## Selecting from crystals that contain aluminium by minimum direct gap

For 10 crystals that contain aluminium, PBE0@PBE calculations in GPAW determine the minimum direct gap one crystal at a time until one matches 2.29 eV within 0.20 eV. All structures use geometries that PBEsol relaxed beforehand. The table below lists the mean atomic mass of each candidate, which is already known.

```
candidate          mean atomic mass (u)
SrZrAl2O6 (I-42m)                  32.9
AlGa2N3 (Cc)                       34.7
CaLiAlF6 (P312)                    20.9
AlAgO2 (P6_3/mmc)                  41.7
YAlO3 (Imma)                       32.8
Al3AsP2 (P3m1)                     36.3
AlGa2N3 (I-4m2)                    34.7
YAlSe3 (P6_3/mmc)                  70.6
Al3In2As5 (Imm2)                   68.5
Al4GaInAs6 (P3m1)                  61.8
```

For crystals that contain aluminium, earlier results link a higher mean atomic mass to a smaller minimum direct gap in most cases, and the choice of the next candidate follows this trend.

YAlO3 comes first and gives a minimum direct gap of 7.03 eV.

The result exceeds the target. We pick Al4GaInAs6, with a higher mean atomic mass of 61.8 u, and obtain 2.09 eV.

The result falls within the tolerance of the target, so this crystal is the one sought, found after two runs.